The aim is to find the strain along [100] under uniaxial stress that brings the mean nearest-neighbour distance of Ti2AlCu (Cmmm) to 2.71 Å, with a tolerance of 0.01 Å. Runs were done with PET-OMat-S in UPET. Calculations can be carried out at 0, +1.2, +2.4 and +3.6 % only.

The first run, at +3.6 %, gives 2.77 Å. The value so far is too high. Since stretching a crystal usually moves its atoms apart, the next run uses +2.4 %, which gives 2.74 Å. A linear estimate from the last two runs puts the target at about +1.2 %. The closest setting available, +1.2 %, was used and gives 2.71 Å. The result is close enough to the target of 2.71 Å, and three runs were needed in total.